Among 16 crystals of three elements, one with a mean nearest-neighbour distance of 3.06 Å within 0.05 Å is sought. rVV10 calculations in VASP treat one candidate at a time. For every candidate the mean atomic mass is available beforehand:

```
candidate  structure  mean atomic mass (u)
MgSnS2        P4/mmm                    52
LuSBr           Pmmn                    96
TaNbN2          Imm2                    75
AsPTe3          C2/m                    98
HfPdS4          P2/m                    69
PtSeO           P3m1                    97
VSnS4          P-3m1                    50
B2PN           P-6m2                    17
H3CI          P2_1/c                    28
PtMoSe4        P-6m2                   101
HfIn3N4        Pm-3m                    72
Bi2TeSe         P3m1                   156
Si2GeO6           C2                    25
Sc2GeSe4         R3m                    68
WMo3S8         P-6m2                    61
TiSnTe4         P3m1                   113
```

The candidates are crystals of three elements. Earlier results for crystals of three elements indicate that a higher mean atomic mass mostly comes with a larger mean nearest-neighbour distance, and this guides which candidate is tried. The first candidate is WMo3S8, with a mean nearest-neighbour distance of 2.44 Å. The next candidate, PtMoSe4, has a higher mean atomic mass of 101 u and gives 2.60 Å. The result falls short of the target. Next is Bi2TeSe, whose mean atomic mass is higher at 156 u, and it gives 3.09 Å. This crystal is the one sought, and the search ends after three runs.